The question is which of 10 crystals of space group I4_1md reaches a density of 12.64 g/cm³, give or take 0.30 g/cm³. Each candidate gets its own PET-OMAD-S calculation in UPET.

We already have the mean atomic mass for every candidate, listed below.

```json
[
  {"candidate": "NbNO", "mean atomic mass (u)": 41.0},
  {"candidate": "WGeO4", "mean atomic mass (u)": 53.4},
  {"candidate": "WAs", "mean atomic mass (u)": 129.4},
  {"candidate": "TaAs", "mean atomic mass (u)": 127.9},
  {"candidate": "GeSnO4", "mean atomic mass (u)": 42.6},
  {"candidate": "LaIrP", "mean atomic mass (u)": 120.7},
  {"candidate": "TaP", "mean atomic mass (u)": 106.0},
  {"candidate": "TaN", "mean atomic mass (u)": 97.5},
  {"candidate": "LaNiSi", "mean atomic mass (u)": 75.2},
  {"candidate": "NbN", "mean atomic mass (u)": 53.5}
]
```

Earlier results for crystals of space group I4_1md show that those with a higher mean atomic mass mostly have a higher density. We can use that to guide the choice.

First up is TaP: 11.39 g/cm³. Too low. Next is LaIrP, whose mean atomic mass is higher at 120.7 u, and it gives 9.90 g/cm³. So LaIrP took us further from the target, even though mean atomic mass said otherwise. Mean atomic mass is only a rough guide, and the search continues. Since the result is below the target, we pick WAs with its higher mean atomic mass of 129.4 u. That gives 13.44 g/cm³. A linear estimate from the last two runs points to a mean atomic mass of around 127.4 u. So next is TaAs, at 127.9 u, and the result is 12.44 g/cm³. This crystal fits, and the search ends after four runs.